We want the mean nearest-neighbour distance of Cd4Te3Se (P-43m) to be 2.740 Å, give or take 0.003 Å. The setting we change is the biaxial strain in the (111) plane. Each run is a PET-OMAD-S calculation in UPET 0.3.1. Keep the available settings in mind. They are -3, -1.5, 0, +1.5 and +3 %, and nothing in between.

At 0 %, the first run gives 2.718 Å. The last value was too low. Since stretching a crystal usually moves its atoms apart, the right move is toward +3 %. The result there is 2.739 Å. That is within the tolerance, so the search stops here.